**Finding a crystal with a chosen minimum direct gap among crystals that contain tellurium**

We look for a crystal among 12 crystals that contain tellurium whose minimum direct gap is 1.528 eV, to within 0.090 eV. Each candidate is calculated in turn with HSE06, using VASP. Structural relaxation had been done separately, with r2SCAN, prior to the calculations reported here.

For all candidates, the mean atomic mass is known in advance. The values are as follows.

| candidate | structure | mean atomic mass (u) |
|---|---|---|
| CuAgHgSnTe4 | I-4 | 125.14 |
| MgZn3Te4 | Amm2 | 91.36 |
| LaLuCu2Te2O2 | P4mm | 91.02 |
| Ge2SnTe2Se | P-3m1 | 99.69 |
| Y4P2Te3 | P-43m | 88.93 |
| Mg2TeSe | P3m1 | 63.80 |
| Be2TeSe | P-4m2 | 56.15 |
| Zn2TeSe | R3m | 84.33 |
| Zn5CdTe6 | P31m | 100.41 |
| ZnCu2GeTe4 | Ama2 | 96.94 |
| ReTeS | F-43m | 115.29 |
| ZnHgTeS | P3m1 | 106.41 |

In earlier results for crystals that contain tellurium, crystals with a higher mean atomic mass were mostly found to have a smaller minimum direct gap. This is taken into account when selecting the next candidate.

1. The first candidate is Ge2SnTe2Se, and its minimum direct gap comes out as 0.212 eV.
2. Since the value is too low, the next candidate is Mg2TeSe, with a lower mean atomic mass of 63.80 u. Its result is 2.633 eV.
3. A straight line through the last two results places the target at a mean atomic mass of about 80.18 u. The closest remaining candidate is Zn2TeSe (84.33 u), which gives 1.522 eV.

It matches the target of 1.528 eV within the tolerance, and the search stops after three runs.